We ask which of 12 crystals of space group R3m has an effective hole mass of 0.17 mₑ, within 0.02 mₑ, and calculate the effective hole mass one candidate at a time with PBE in VASP. The following table collects the minimum direct gap of the candidates, taken from earlier calculations.

```
candidate    minimum direct gap (eV)
Zn4HgS5                        0.844
Mg4SnTeSe4                     1.313
MgZn2CdO4                      0.531
Al2SbP                         0.326
MgZn3HgS5                      0.935
Al5P4N                         0.584
Zn6HgTe7                       0.362
TaAu3Se3S                      0.916
MgPb4Te2Se3                    0.657
LiBS2                          1.149
Al8P7N                         0.776
Al7Sb3As4                      0.474
```

Among crystals of space group R3m, a larger minimum direct gap mostly goes with a larger effective hole mass, according to earlier results. The search uses this to pick the next candidate. For Mg4SnTeSe4, the first candidate, we obtain an effective hole mass of 0.60 mₑ. Since the value lies above the target, we choose a smaller minimum direct gap and calculate MgPb4Te2Se3 (0.657 eV), which gives 0.17 mₑ. That matches the target of 0.17 mₑ, and the search stops after two runs.